Finding a given band gap among crystals of two elements

Goal: a band gap of 7.0 eV, within 0.2 eV, among 10 crystals of two elements. Method G0W0@LDA, program ABINIT, one crystal per run. Structures relaxed beforehand with rev-vdW-DF2.

Mean atomic mass of each candidate, already known:

```
candidate    structure  mean atomic mass (u)
GeS                R3m                 52.34
BN            wurtzite                 12.41
HgS             P3_221                116.33
GeTe         rock salt                100.11
GeTe          wurtzite                100.11
PtS2         CdI2 type                 86.40
BN         zinc blende                 12.41
MoS2          P6_3/mmc                 53.36
BN            P6_3/mmc                 12.41
CdS             P3_221                 72.23
```

Guide for the search: in earlier results for crystals of two elements, band gap mostly falls as mean atomic mass rises, a higher mean atomic mass going with a smaller band gap.

1. First candidate: CdS. Band gap: 1.7 eV.
2. This is too low, so the next candidate has a lower mean atomic mass: BN (wurtzite), with 12.41 u. It gives 7.0 eV.

Accepted as the crystal looked for. Total: two runs.